Setting the minimum direct gap of ZnS (zinc blende) through adjustment of the biaxial strain in the (001) plane

This section determines, by LDA calculations in Quantum ESPRESSO, the biaxial strain in the (001) plane that brings the minimum direct gap of ZnS (zinc blende) to 1.995 eV with a tolerance of 0.010 eV. The set of permitted settings is limited to -1.5, 0, +1.5 and +3 %, and any run must use one of these.

Starting at +3 % yields 1.878 eV. Next is +1.5 %, which gives 1.995 eV. It was chosen because the first run, at an extreme of the range, gave a value below the target, so only one side of the range was left to search. With this the target of 1.995 eV is met to within tolerance, and no further runs are needed.